Which biaxial strain in its plane gives Hf4PtTeSeS8 (single layer) an ionisation energy of 5.18 eV within 0.01 eV? Runs with PBE in the unnamed code answer this. The available settings are limited to 0, +0.75, +1.5 and +2.25 %.

The first run, at +1.5 %, gives 5.26 eV.

The result is too high, but a single run does not give the direction. At +2.25 %: 5.33 eV.

The last two runs, joined by a straight line, put the target near +0.64 %. At +0.75 %, the closest setting available: 5.18 eV.

The search is complete after three runs, as this result lies within tolerance.